The task is to identify, among 10 films with (11-20) faces, a crystal whose electron affinity equals 3.866 eV within 0.050 eV. Calculations are performed with HSE06+D3(BJ) in VASP 6.6.1 for one candidate at a time. The structures used here were not relaxed in the present calculations but had previously been relaxed with PBE.

Earlier calculations provide the band gap for every candidate, and these values are collected in the table below.

| candidate | crystal structure | film | band gap (eV) |
|---|---|---|---|
| GaInSb2(11-20) | P3m1 | 6.8 Å | 1.10 |
| AlInS3(11-20) | R3c | 12.7 Å | 2.45 |
| CuCl(11-20) | wurtzite | 7.6 Å | 3.12 |
| ZnGeN2(11-20) | R3m | 9.7 Å | 1.20 |
| AlGa2SbAs2(11-20) | P3m1 | 8.3 Å | 1.54 |
| Al2GaAsP2(11-20) | P3m1 | 3.9 Å | 2.79 |
| Sr2AgAuBi2(11-20) | P-6m2 | 9.8 Å | 0.66 |
| Cd2SeS(11-20) | P3m1 | 6.4 Å | 2.77 |
| In2SbAs(11-20) | R3m | 9.1 Å | 1.21 |
| MgZnO2(11-20) | P3m1 | 9.9 Å | 3.67 |

Earlier results for films with (11-20) faces show that those with a larger band gap mostly have a smaller electron affinity, and this guides the choice of the next candidate.

The search starts with CuCl(11-20), whose electron affinity is calculated to be 3.181 eV. This is too low, so the next candidate should have a smaller band gap. We choose AlGa2SbAs2(11-20), whose band gap is 1.54 eV, and obtain 3.782 eV. By a straight line through the last two results, the target lies near a band gap of 1.32 eV. In2SbAs(11-20) comes closest among the rest (1.21 eV) and gives 3.873 eV. With this value inside the tolerance, the crystal sought has been found, and the search ends after three runs.